# Screening crystals that contain indium by band gap

The search covers 11 crystals that contain indium. The goal is a band gap of 3.09 eV, within 0.10 eV. Each candidate is calculated in turn with HSEsol in VASP. The structures were relaxed with r2SCAN before these calculations.

Known beforehand is the mean atomic mass of every candidate:

```
candidate    structure  mean atomic mass (u)
AlInB2N4         P-4m2                  27.4
YSc2In2N5          R3m                  47.8
In2BiSe4        P4/nnc                 107.8
In3SbAs2            Cm                 102.7
AlIn2P3           P3m1                  58.3
Y2ScInN4          P4mm                  49.2
GaInO3        P6_3/mmc                  46.5
Ga2In4As3P3       P3m1                  76.4
AlGaIn2P4           Cm                  56.3
ScInO3             R3c                  41.6
Al2InBiAs2        P3m1                  87.9
```

Among crystals that contain indium, those with a higher mean atomic mass mostly have a smaller band gap. Earlier results show this. The search uses it.

The search starts with AlGaIn2P4, whose band gap is 1.99 eV.

That is too low. The next candidate has a lower mean atomic mass. It is ScInO3, at 41.6 u, and it gives 4.30 eV.

By a straight line through the last two results, the target lies near a mean atomic mass of 49.3 u. Y2ScInN4 comes closest among the rest (49.2 u) and gives 1.39 eV.

A straight line through the last two results reaches the target at a mean atomic mass near 44.8 u. The closest candidate still left is GaInO3 (46.5 u), which gives 3.14 eV.

This is the crystal that was sought. The search ends.